The task is to find the thickness of a film with (110) faces at which AlPt (CsCl type) has a surface energy of 0.837 J/m², to within 0.001 J/m². The surface energy is calculated with SevenNet-l3i5 in SevenNet 0.13.0. Calculations can only be carried out at the following settings: 6.6, 10.9, 15.3 and 19.7 Å.

A first run is made at 6.6 Å, and it gives 1.004 J/m².

Next comes 15.3 Å, which gives 0.839 J/m². It is chosen because the first run, made at the extreme setting, gave a value that was too high, so only settings on the opposite side are left to try.

Since the last step helped but fell short, the next run goes further, to 19.7 Å, and gives 0.837 J/m².

That result is close enough to 0.837 J/m², and the search stops after three runs.